The question is which biaxial strain in the (001) plane brings the in-plane stress of Si3Sn (P-4m2) to −2.0 GPa, with a tolerance of 0.4 GPa. It is answered with PBE calculations in CP2K 2026.2. The available settings are limited to -3, -1.5, +1.5 and +3 %.

Starting at +3 %, the result is 3.6 GPa. So far the result is too high. It is known that more stretching needs more tensile stress. This points to +1.5 % as the next setting, and it gives 1.9 GPa.

Fitting a straight line to the last two results puts the target near −1.9 %. The run is made at −1.5 %, the nearest available setting, giving −2.0 GPa. With this result the target of −2.0 GPa is met within the tolerance, after three runs in total.